**Searching crystals of three elements for a chosen effective hole mass**

In this example, the question is which of 11 crystals of three elements has an effective hole mass of 0.41 mₑ, within 0.03 mₑ. We calculate the effective hole mass for one candidate at a time, using PBEsol in FLEUR MaX-R8.1. The structures used here were relaxed beforehand with a different method, r2SCAN.

Since the band gap of each candidate was calculated earlier, we can list it right away:

| candidate | structure | band gap (eV) |
|---|---|---|
| Ga3In2P5 | R3m | 0.74 |
| LaTeCl | P4/nmm | 0.59 |
| ScInN2 | R-3m | 1.78 |
| Ca2MgO3 | P-3m1 | 3.93 |
| LiSbS2 | P3m1 | 0.63 |
| PbHCl | P4/nmm | 1.61 |
| ZrCoBi | half-Heusler | 1.00 |
| SrMgSe2 | P4/mmm | 0.84 |
| LiGaC | half-Heusler | 0.93 |
| Sr4Sb2O | I4/mmm | 0.94 |
| Mg4SeO3 | Pm-3m | 3.16 |

For crystals of three elements, earlier results show a common pattern: when the band gap is larger, the effective hole mass is mostly larger as well. Let's use that to pick candidates.

First on the list is Ga3In2P5, which gives an effective hole mass of 0.20 mₑ.

Because the result is too low, we choose PbHCl, whose band gap of 1.61 eV is larger. Its result is 0.40 mₑ.

This is the crystal we were looking for, so the search is finished.